## Volume per atom of ZnSnSeC (I2_12_12_1) as a function of strain along [010] under uniaxial stress

At which strain along [010] under uniaxial stress does the volume per atom of ZnSnSeC (I2_12_12_1) reach 19.80 Å³, within 0.01 Å³? Calculations with PBE+D3 in CP2K are used to find out. Runs can be done only at -1.5, -0.75, 0, +0.75 and +1.5 %, and at no other settings.

Run one is at 0 % and comes out at 19.73 Å³. So far the result is too low, and stretching a crystal usually gives it more volume. That points to +0.75 %, and the run there gives 19.76 Å³. Drawing a straight line through the last two results puts the target near +1.75 %. We run the nearest available setting, +1.5 %, and get 19.80 Å³. That falls within tolerance, which finishes the search in three runs.